The aim is to find, among 14 crystals of space group P3m1, one with a maximum zone-centre phonon frequency without LO shift of 553 cm⁻¹ to within 30 cm⁻¹. Each candidate was calculated in turn with PBE in the unnamed code. For each candidate, the volume per atom from earlier calculations is as follows:

```json
[
  {"candidate": "Ga3As2N", "volume per atom (Å³)": 19.578},
  {"candidate": "Si4SnC5", "volume per atom (Å³)": 11.604},
  {"candidate": "BSbP2", "volume per atom (Å³)": 20.182},
  {"candidate": "Sn2PbTe2Se", "volume per atom (Å³)": 32.076},
  {"candidate": "SiGe4Sn", "volume per atom (Å³)": 25.220},
  {"candidate": "SiPbC2", "volume per atom (Å³)": 14.348},
  {"candidate": "AlB2Sb3", "volume per atom (Å³)": 21.901},
  {"candidate": "SiGe4Sn3", "volume per atom (Å³)": 27.869},
  {"candidate": "HfC", "volume per atom (Å³)": 16.376},
  {"candidate": "In2BSb2P", "volume per atom (Å³)": 26.831},
  {"candidate": "AlCuO2", "volume per atom (Å³)": 11.456},
  {"candidate": "Ca3SiSe", "volume per atom (Å³)": 29.042},
  {"candidate": "Ge13Pb3", "volume per atom (Å³)": 27.273},
  {"candidate": "ZnPbSe2", "volume per atom (Å³)": 30.849}
]
```

Earlier results for crystals of space group P3m1 suggest that the maximum zone-centre phonon frequency without LO shift is mostly lower where the volume per atom is larger, and the search uses this as a guide.

1. Starting with HfC, we obtain 913 cm⁻¹.
2. The value is too high, so the next candidate, In2BSb2P, has a larger volume per atom (26.831 Å³). It yields 496 cm⁻¹.
3. A linear estimate from the last two points suggests a volume per atom near 25.402 Å³. The closest remaining candidate is SiGe4Sn, at 25.220 Å³, giving 365 cm⁻¹.
4. With SiGe4Sn the result drifted away from the target, against expectation from the volume per atom. So the volume per atom is not all that counts, and we went on. Since the value falls short, we chose BSbP2, with a smaller volume per atom of 20.182 Å³, and obtained 623 cm⁻¹.
5. The last two results, taken on a straight line, point to a volume per atom near 21.549 Å³. Next is AlB2Sb3, closest at 21.901 Å³. It gives 568 cm⁻¹.

This meets the target of 553 cm⁻¹, so it is the crystal in question.